The maximum atomic spin moment of HfCoNiSi2 (I-4m2) should come to 0.513 μB, within 0.004 μB. The question is which strain along [001] under uniaxial stress achieves this, and PBE calculations in VASP 6.6.1 settle it. Runs were possible at a fixed set of values, namely -3, -1.5, 0, +1.5 and +3 %.

The search begins at 0 %, which gives 0.503 μB.
The value is too low. One run cannot tell us the direction, so we try +3 % next. The result is 0.378 μB.
The step took the value further from the target. So we try −3 %, on the opposite side. There the value is 0.525 μB.
The target is caught between −3 % and 0 %. So we run at −1.5 %, inside that range. It yields 0.521 μB.
The search ends without a match. Settings −1.5 % and 0 % are neighbours, and the target of 0.513 μB lies between their results. Neither result is within the tolerance, though. The closer of the two is −1.5 %, at 0.521 μB. A straight line between them would reach the target at about −0.8 %.

Here are all the runs, in the order they were carried out.

| strain (%) | max. spin moment of an atom (μB) |
|---|---|
| 0 | 0.503 |
| 3 | 0.378 |
| −3 | 0.525 |
| −1.5 | 0.521 |